## Tuning the minimum direct gap of YAlGaInO6 (R3) through the biaxial strain in the (0001) plane

At which biaxial strain in the (0001) plane does YAlGaInO6 (R3) reach a minimum direct gap of 3.03 eV, within 0.02 eV? This is answered with PBEsol calculations in the unnamed plane-wave code. Only the settings -0.5, 0, +0.5 and +1 % are available for calculation.

At 0 %, the first run yields 2.91 eV. The value is too low. The direction is not yet known, so a further run is made at +0.5 %. It yields 2.81 eV. The last two runs, joined by a straight line, point to about −0.60 %. The closest available setting, −0.5 %, gives 3.02 eV. The deviation from 3.03 eV is within the tolerance. In total, the search took three runs.